To find which of 11 arsenic-doped crystals reaches a substitution energy of 1.33 eV (within 0.05 eV), I ran rev-vdW-DF2 in VASP 6.6.1 on one candidate after another. For each candidate, the change in volume per atom is known from earlier calculations and is shown below.

```
candidate   crystal structure                      defect  change in volume (%)
ZrPt2Se6                P-3m1  As-doped, cell of 36 atoms                -0.539
Mo2Te3S                  P3m1  As-doped, cell of 24 atoms                -1.851
HfTiTe2Se2                 Pm  As-doped, cell of 24 atoms                -1.639
Sc2Ge2S5                P-3m1  As-doped, cell of 36 atoms                -0.141
Mo2Te3Se                P-6m2  As-doped, cell of 36 atoms                -0.729
ReW2MoSe8                Pmm2  As-doped, cell of 24 atoms                -1.810
Mo2Se3S                  P3m1  As-doped, cell of 24 atoms                -0.910
W2Se3S                   P3m1  As-doped, cell of 24 atoms                -0.652
WMo3Te5Se3               P3m1  As-doped, cell of 36 atoms                -1.297
Ga2SeS                    R3m  As-doped, cell of 32 atoms                -0.254
PtMoTeSe3                P3m1  As-doped, cell of 24 atoms                -3.345
```

In earlier results for arsenic-doped crystals, the ones with a larger change in volume per atom mostly had a higher substitution energy, which is what I used here.

I started with As-doped W2Se3S, which gives 1.41 eV. Since the value is too high, the next choice is As-doped Mo2Se3S, whose change in volume per atom is smaller at -0.910 %. The result is 1.33 eV. So this is the crystal I was looking for.